Exercise: choosing from crystals of three elements by effective hole mass

We searched among 10 crystals of three elements for one with an effective hole mass of 0.53 mₑ, within 0.02 mₑ, calculating the effective hole mass of one candidate at a time with rev-vdW-DF2 in CP2K.

Before the search, we gathered the band gap of each candidate from earlier calculations:

```
candidate          band gap (eV)
Ge4Se3S (Pm)               0.873
WMoO4 (Cm)                 0.745
HfGe5N8 (I-4)              1.186
Al3In2Sb5 (Imm2)           0.340
WMoS6 (P4cc)               0.882
SrZn2P2 (P-3m1)            0.722
MgSc2Se4 (spinel)          1.011
PtSn3Se8 (C2/m)            0.293
Ba3Te2Se (P-6m2)           1.734
Ge4SeS3 (R3m)              0.426
```

Among crystals of three elements, earlier results showed that the effective hole mass was mostly larger where the band gap was larger. The search followed this trend. For the first candidate, PtSn3Se8, the calculation gave 0.23 mₑ. The last value fell short of the target, so WMoO4, with its larger band gap of 0.745 eV, was calculated next, giving 0.47 mₑ. The linear estimate from the last two runs was a band gap of about 0.858 eV. Among the crystals left, Ge4Se3S, at 0.873 eV, was nearest, and its calculation gave 0.54 mₑ. With the value inside the tolerance around the target of 0.53 mₑ, this crystal was the answer, found after three runs.